Search over biaxial strain in the (001) plane for a chosen density in Si2GeC (Pmn2_1)

Search over the biaxial strain in the (001) plane for Si2GeC (Pmn2_1), target density 4.055 g/cm³, tolerance 0.005 g/cm³. Method PET-OMAD-S, program UPET 0.3.1. Available settings for the runs: -2.25, -1.5, -0.75 and 0 %. No other values can be run.

Starting at −0.75 %, the result is 4.018 g/cm³. Current value: too low. Since stretching a crystal usually lowers its density, the next setting is −1.5 %. Result: 4.054 g/cm³. The target was 4.055 g/cm³, and this result is within tolerance. Done.